Thickness of a film with (001) faces as a means to set the band gap of Mg2ZnO3 (Immm)

At which thickness of a film with (001) faces does the band gap of Mg2ZnO3 (Immm) come to 0.4 eV, within 0.1 eV? This is answered with PBE in GPAW 26.7.0. The available runs are limited to 4.5, 9.1, 13.6 and 18.1 Å.

The search starts at 13.6 Å. This gives 1.4 eV. This lies above the target. To find the direction, a second run is made at 18.1 Å. The result is 1.5 eV. The direction was wrong. The next run is therefore at 9.1 Å. It gives 1.3 eV. The value moved toward the target but did not reach it. So the next run is at 4.5 Å, further along. It gives 0.4 eV. This lies close enough to the target of 0.4 eV. The search stops after four runs.